Worked example: choosing from crystals that contain gallium by bulk modulus

The task is to find, among 12 crystals that contain gallium, a crystal whose bulk modulus is 217.14 GPa within 6.00 GPa. Each candidate is calculated in turn with PET-OMAD-S, using UPET 0.3.1. From earlier calculations, the volume per atom of each candidate is already known, as listed below.

```
candidate     structure  volume per atom (Å³)
Al3GaInAs5         Imm2                23.868
BaGa2            P4/nmm                26.806
Ga2In3P5          I-4m2                23.209
AlGaNi2         Heusler                11.780
Y5GaN6            P-6m2                15.964
AlGa5Bi6           P3m1                31.705
Sc4AlGa2InN8       P2/m                10.685
AlGaCu10Hg4        Cmmm                13.856
AlGaInSb3          P3m1                30.661
GaIn3As3N            Pm                23.197
Sc3AlGaN5          Cmcm                10.366
GaCuBTe4            I-4                25.098
```

Among crystals that contain gallium, a larger volume per atom has mostly gone with a lower bulk modulus in earlier results, and this guides which candidate to try. For the first candidate, Al3GaInAs5, we obtain a bulk modulus of 63.69 GPa. To bring the value up, we move to Sc3AlGaN5, whose volume per atom of 10.366 Å³ is smaller. Its result is 213.55 GPa. This crystal is therefore the one we wanted, found after two runs.